Task: find the thickness of a film with (110) faces at which the electron affinity of HgS (zinc blende) reaches 4.79 eV, within 0.05 eV. Calculations with r2SCAN in VASP answer this. Calculations can be set up at 4.2, 8.3, 12.5 and 16.7 Å and at no other settings.

Run 1 is at 12.5 Å: 5.05 eV.

This is too high, and one run does not show which direction lowers it. A second run at 16.7 Å gives 5.23 eV.

The last step went the wrong way. The next run, on the other side at 8.3 Å, gives 4.78 eV.

This is close enough to 4.79 eV. The search is complete.

All runs are collected in the following table in the order of execution.

```
thickness (Å)  electron affinity (eV)
12.5                             5.05
16.7                             5.23
8.3                              4.78
```